Which of 9 crystals that contain aluminium has an elastic constant C33 of 55 GPa within 5 GPa? The elastic constant C33 is calculated with MACE-MPA-0 in MACE 0.3.16, one candidate at a time. From earlier calculations, the candidates have the following volumes per atom.

| candidate | structure | volume per atom (Å³) |
|---|---|---|
| Al4CuPt3 | R3 | 14.42 |
| AlGa4P5 | I-4 | 20.87 |
| MnAl2Ag | P4/mmm | 14.74 |
| Al2Ga2Cu7 | P-6m2 | 13.63 |
| Al6GaP7 | R3m | 20.72 |
| Al2FeCoAs2 | R-3m | 15.06 |
| Al4GaBiAs4 | R3m | 24.85 |
| Lu2ScAlO6 | R3 | 11.88 |
| LiAlTe2 | R3m | 30.15 |

Earlier results for crystals that contain aluminium show that those with a larger volume per atom mostly have a lower elastic constant C33, which guides the choice.

The first candidate, MnAl2Ag, gives 115 GPa.

The value exceeds the target, so Al6GaP7, with a larger volume per atom of 20.72 Å³, comes next and gives 174 GPa.

Al6GaP7 moved away from the target despite the rule of thumb, showing that the volume per atom does not decide alone. The search continues. Since the result is too high, we turn to a larger volume per atom and take LiAlTe2 (30.15 Å³). It gives 55 GPa.

The search therefore ends here, with this crystal as the one sought.